Among 12 crystals that contain germanium, one with a formation energy of -2.2916 eV/atom, within 0.1000 eV/atom, was sought. The formation energy was calculated for one candidate at a time with CP2K at the PBE level.

The candidates are listed below together with their volume per atom, taken from earlier calculations.

| candidate | structure | volume per atom (Å³) |
|---|---|---|
| Cs2Ge2Br3Cl3 | P-4m2 | 33.438 |
| Si7Ge3SnC5 | Cm | 14.761 |
| HfSiGe3SnAs8 | Pm | 27.091 |
| Ru2Ge3 | P-3m1 | 16.257 |
| GeSnTe4 | Cmmm | 34.455 |
| ZrSi2GeO8 | Cmm2 | 9.779 |
| GePbBiP | R3m | 32.047 |
| Ge11Pb | P3m1 | 25.444 |
| Ca2TiGeO6 | P4/mmm | 11.393 |
| GeSnCO | R3m | 15.431 |
| HfTi2GeO8 | P2 | 12.176 |
| Si4GeC5 | P3m1 | 10.833 |

In earlier results for crystals that contain germanium, candidates with a larger volume per atom mostly showed a higher formation energy as well. The search is directed accordingly. Si7Ge3SnC5 was calculated first, yielding a formation energy of 0.4595 eV/atom. Since the last result was too high, a candidate with a smaller volume per atom was taken. For ZrSi2GeO8 (9.779 Å³), -2.3572 eV/atom was obtained. The target of -2.2916 eV/atom is thus met within the tolerance, and the search is concluded after two runs.